Tuning the volume per atom of CdCl2 (P-4m2) by means of the share of Cl replaced by Br

This workflow searches for the share of Cl replaced by Br that brings the volume per atom of CdCl2 (P-4m2) to 33.25 Å³ (tolerance 0.20 Å³). Each run is a PBE+D3(BJ) calculation in Quantum ESPRESSO. Only the settings 0, 25, 50, 75 and 100 % are available for runs in this workflow.

We start at 0 %, which gives 28.54 Å³.

With the first run at the limit of the range giving too low a value, the remaining settings all lie on one side of it. Of these, 50 % is taken next. The result is 30.94 Å³.

Drawing a straight line through the two most recent points suggests about 98 %. The closest setting that can be used is 100 %, yielding 33.26 Å³.

That is within the tolerance of the target value, and no further runs are needed.